For Al2GaSb2As (P3m1), which biaxial strain in the (0001) plane brings the maximum zone-centre phonon frequency without LO shift to 344.03 cm⁻¹, give or take 0.50 cm⁻¹? We find out by running PBE in VASP. Calculations can be done at -2.25, -1.5, -0.75 and 0 % and at no other settings.

We start at 0 % and get 339.51 cm⁻¹. We started at the edge of the range and landed too low. From here the search can only go one way, so we try −0.75 %. This gives 343.92 cm⁻¹. That meets the target, so we stop after two runs.